## Share of In replaced by Al as a means of setting the volume per atom of In5Sb2P3 (Cm)

For In5Sb2P3 (Cm), we seek the share of In replaced by Al that brings the volume per atom to 29.5 Å³, allowing a deviation of 0.5 Å³. The values come from SIESTA 5.4.2 calculations with PBE. Calculations are available at 0, 40, 60, 80 and 100 % and at no other settings.

The search opens with a run at 0 %, which gives 30.6 Å³. Too high a value from the first run, made at the end of the available range, leaves only one direction open. The next run therefore uses 60 % and gives 26.9 Å³. At 40 %, between 0 % and 60 %, whose results enclose the target, the calculation gives 27.9 Å³. No available setting meets the target of 29.5 Å³ within the tolerance. It lies between the results for 0 % and 40 %, which are neighbours, and the nearer one is 0 %, giving 30.6 Å³. Joining the two results by a straight line gives about 16 %.